To find which of 15 crystals that contain aluminium reaches a band gap of 1.0 eV within 0.2 eV, the candidates are calculated one after another with GPAW 26.7.0 at the r2SCAN level. Structural relaxation preceded the calculations and was performed with PBE.

For all candidates the mean atomic mass is available in advance, as the following table shows.

```
candidate      structure  mean atomic mass (u)
K2NaAlP2            Ibam                    32
LuAl2GaO6             R3                    39
Ga3AlN4               Cm                    37
ScAl2Ga2N5           P-1                    31
AlIn3P4             Pmm2                    62
ZnAl4CdO8           C2/m                    30
Al2Pt       antifluorite                    83
AlRu           CsCl type                    64
AlGa5N6             P31m                    38
Zr4AlInC2          P-6m2                    66
AlGa5As6            P3m1                    69
GaAlN2               R3m                    31
Al3GaB2N6           P3m1                    21
AlGaIn2N4             Cm                    48
Mg2TaAlO6          Fm-3m                    35
```

The choice of candidates was guided by earlier results for crystals that contain aluminium, in which a higher mean atomic mass is mostly accompanied by a smaller band gap. K2NaAlP2 is taken as the first candidate and yields 2.0 eV. Because the last value is too high, AlGaIn2N4 is chosen next for its higher mean atomic mass of 48 u, yielding 1.1 eV. This value matches the target of 1.0 eV within the tolerance, so this crystal is the one sought.